The question here is which of 13 crystals that contain samarium has a density of states near the Fermi level of 2.50 states/eV per atom, within 0.08 states/eV per atom, where the density of states near the Fermi level is calculated with PBE in VASP 6.6.1 one candidate at a time.

From previous calculations we already know the volume per atom of each candidate. These values are listed here.

```
candidate  structure  volume per atom (Å³)
SmAuSi        P4/nmm                  22.3
Sm2TiAlO6        R-3                  11.4
SmPtSi3         I4mm                  18.0
SmCd       CsCl type                  29.8
LiSmHg2      Heusler                  25.0
SmFe2Sb2      I4/mmm                  21.7
SmGa2Pd2      I4/mmm                  19.6
LaSmCrGa6      F-43m                  20.1
LaSmCuO4        I4mm                  13.9
SmAl2Pd2      I4/mmm                  19.8
SmGa3Ag        I-4m2                  20.7
SmSbTe        P4/nmm                  30.3
SmY2ClO4      P4/mmm                  17.6
```

To pick candidates, we rely on what earlier results for crystals that contain samarium show: those with a larger volume per atom mostly also have a higher density of states near the Fermi level.

The search begins with SmFe2Sb2, at 2.01 states/eV per atom. Below target. A candidate with a larger volume per atom is taken: LiSmHg2, volume per atom = 25.0 Å³, giving 2.44 states/eV per atom. This is the crystal we were looking for, so the search ends here, after two runs.